# Matching a target formation energy within crystals that contain molybdenum

Which of 14 crystals that contain molybdenum comes to a formation energy of -0.701 eV/atom, give or take 0.020 eV/atom? To find out, PBE+D3(BJ) calculations in VASP are run for one candidate at a time. Earlier calculations give the volume per atom of each candidate, as listed in the table below.

```
candidate  structure  volume per atom (Å³)
MoS2            R-3m                  16.9
ReWMo2S8        P3m1                  17.2
WMoTeS3         Imm2                  19.2
HfW2MoS8       P-6m2                  18.2
Ti2ReMoS8       P3m1                  17.7
ReMo2S6           Cm                  17.0
VWMo2S3O5         Cm                  13.8
NbMoSeS3       P-6m2                  18.6
MoTeS         P6_3mc                  20.3
NbMo3Se8        Imm2                  20.0
NbWMo2Se8       P3m1                  20.1
ZrHfMo2S8         Pm                  19.0
WMoTe3Se        P3m1                  23.0
TiWMo2S8        P3m1                  17.5
```

For crystals that contain molybdenum, earlier calculations indicate that where the volume per atom is larger, the formation energy is mostly higher as well. This trend steers the search.

The calculation for ReWMo2S8, the first candidate, yields a formation energy of -0.830 eV/atom.

That is too low, so a crystal with a larger volume per atom is chosen next: HfW2MoS8, whose volume per atom is 18.2 Å³. It gives -1.036 eV/atom.

The result for HfW2MoS8 moved away from the target, against the rule of thumb, so the volume per atom is clearly not all that counts. The search continues nonetheless. To bring the result up, a crystal with a larger volume per atom is needed, and NbWMo2Se8, with a volume per atom of 20.1 Å³, gives -0.682 eV/atom.

The result lies within the allowed deviation from the target, and this crystal ends the search.